Target: volume per atom of Li4NCl (R-3m) equal to 12.47 Å³ ± 0.02 Å³, varying the biaxial strain in the (0001) plane. Method: PET-OMat-S, run in UPET. Runs can be performed at -1, -0.5, 0, +0.5 and +1 %, and at no other setting.

The search begins at 0 %, where the value obtained is 12.68 Å³. It is known that stretching a crystal usually gives it more volume. With the present value too high, the next run uses −0.5 % and gives 12.58 Å³. The linear estimate based on the last two runs is −1.05 %. At −1 %, the nearest setting available, the result is 12.48 Å³. The deviation from 12.47 Å³ is within the tolerance. The search is complete after three runs.

The runs are summarized in the following table, in chronological order.

\begin{tabular}{lr}
\hline
strain (\%) & volume per atom (Å³) \\
\hline
0 & 12.68 \\
-0.5 & 12.58 \\
-1 & 12.48 \\
\hline
\end{tabular}